### Selection of a crystal with a target electron affinity from films that contain zinc

The target is an electron affinity of 4.41 eV, within 0.03 eV, among 9 films that contain zinc. The electron affinity is obtained for one candidate at a time from LDA calculations in GPAW.

The band gap of each candidate is known from earlier calculations and is listed below.

```
candidate         crystal structure                    film  band gap (eV)
Zn2AsBr(11-20)                  R3m                  10.1 Å            0.7
MgZn2S3(010)                     Cm                  17.2 Å            2.5
ZnSnP2(110)                   I-42d                   3.9 Å            1.0
MgZn2CdO4(11-20)               P3m1                   4.9 Å            1.6
ZnGeAs2(110)                  I-42d                   7.9 Å            0.3
MgZnO2(001)                       –  8 Å, Zn at the surface            1.5
Zn3SeS2(100)                   Imm2                   7.6 Å            2.3
ZnCd2Te2S(010)                 Imm2                   8.6 Å            0.9
MgZn3O4(11-20)                 P3m1                   8.0 Å            1.7
```

For films that contain zinc, earlier results indicate that the electron affinity is mostly smaller where the band gap is larger. The choice of the next candidate follows this.

Starting with MgZn2CdO4(11-20), the calculation gives an electron affinity of 4.51 eV. Since the value is too high, a candidate with a larger band gap follows, namely MgZn3O4(11-20) with 1.7 eV. The calculation gives 4.39 eV. The result matches the target of 4.41 eV, so this is the crystal that was looked for.